Selecting from crystals of space group P3m1 a crystal with a wanted transverse speed of sound

Exercise: which of 16 crystals of space group P3m1 has a transverse speed of sound of 2.22 km/s, within 0.10 km/s? The transverse speed of sound is calculated with SevenNet-l3i5 in SevenNet, one candidate at a time.

The table below lists the mean atomic mass of each candidate, known in advance.

```
candidate,mean atomic mass (u)
Si11Ge,31.8
InAu2Pd,153.8
TiGeC2,36.1
MgZnCdTe3,97.5
NbVCN,42.5
MgZnCd2S4,55.3
ZrHfCrN3,60.6
Ti2NbCN2,38.1
ScIn3N4,55.7
CoNiRuSi6,43.0
Be2Hg2SeS3,74.3
Zn4SeS3,54.6
CoNiCuIr,93.3
ZrHfSiN3,56.6
GeSnPbC,102.6
Zr2HfPb3O9,75.1
```

For crystals of space group P3m1, earlier results show that those with a higher mean atomic mass mostly have a lower transverse speed of sound, so the choice follows mean atomic mass.

Calculating Ti2NbCN2 first yields a transverse speed of sound of 4.79 km/s. Too high, so the next pick has a higher mean atomic mass: GeSnPbC, 102.6 u, giving 1.37 km/s. By a straight line through the last two points, the target needs a mean atomic mass near 86.6 u. CoNiCuIr, with 93.3 u, is closest among the rest and yields 2.16 km/s. This is the crystal sought, found after three runs.